To find the pressure at which Lu2Ge2O5 (P-3m1) has a band gap of 0.42 eV (within 0.01 eV), I ran a series of PBEsol calculations with the unnamed code. Keep in mind that the available settings are limited to 0, 1.5, 3, 4.5 and 6 GPa.

A first calculation at 0 GPa comes out at 0.53 eV.

The first run used the setting at the very end of the range, and its result was too high, so the search continued with the settings on the only side left, beginning with 3 GPa. It gave 0.42 eV. That falls within the tolerance, so no further runs are needed.